**A search over biaxial strain in the (010) plane for the wanted density of Ni2SiGe (Pmc2_1)**

Which biaxial strain in the (010) plane brings the density of Ni2SiGe (Pmc2_1) to 7.120 g/cm³? We accept anything within 0.006 g/cm³. To find out, we run PET-MAD-S 1.6 in UPET 0.3.1. Nothing between the listed points is computed. The available settings are -1, -0.5, 0, +0.5 and +1 %.

At 0 %, the first run gives 7.175 g/cm³. Right now we are too high. From physics, stretching a crystal usually lowers its density. So the next run should use +0.5 %. That run gives 7.147 g/cm³.

From a straight line through the last two runs, the target sits at roughly +0.98 %. Running at +1 %, the closest option, gives 7.119 g/cm³. That is close enough to the target. The search took three runs.